Aim: find the pressure at which the mean nearest-neighbour distance of Al2SbP (P4/mmm) reaches 2.66 Å, within 0.01 Å. Calculations with PBEsol in VASP answer this. Only the settings 0, 1.5, 3 and 6 GPa can be computed.

The search starts at 0 GPa. The result is 2.69 Å.
The value so far is too high. Since pressure usually brings the atoms closer together, the next setting is 3 GPa. It gives 2.66 Å.
The result is close enough to the target. No further run is needed.